The task is to find which of 10 crystals that contain scandium has a band gap of 2.2 eV, within 0.1 eV. The band gap is calculated for one candidate at a time with PBEsol+U in SIESTA 5.4.2. The crystal structures were relaxed beforehand with a different method, PBEsol. For all candidates, the mean atomic mass is known beforehand:

```
candidate   structure  mean atomic mass (u)
ScCrFeCoO6         R3                 30.77
ScGa3Cu4O8      P-3m1                 39.77
ScInCu2O4        C2/m                 43.86
ScAlCu2O4        C2/m                 32.88
ScGaCu2O4        C2/m                 38.22
YScAl2O6        I-42m                 28.38
ScFeBi2O6          R3                 61.48
ScIn2Cu3O6       C2/m                 46.77
KScTi2O6         Pmm2                 27.58
ScNbO4           P2_1                 33.64
```

Earlier results for crystals that contain scandium show that those with a higher mean atomic mass mostly have a smaller band gap. The search uses this to choose the next candidate.

First calculated is ScGa3Cu4O8. Its band gap comes out as 1.1 eV. Since the value is below the target, a crystal with a lower mean atomic mass is chosen next. This is YScAl2O6, at 28.38 u, and it gives 3.0 eV. The last two results define a straight line that meets the target at a mean atomic mass of about 33.18 u. The nearest remaining candidate, ScAlCu2O4 at 32.88 u, yields 2.2 eV. With this value inside the tolerance, the crystal is the one sought, and the workflow finishes after three runs.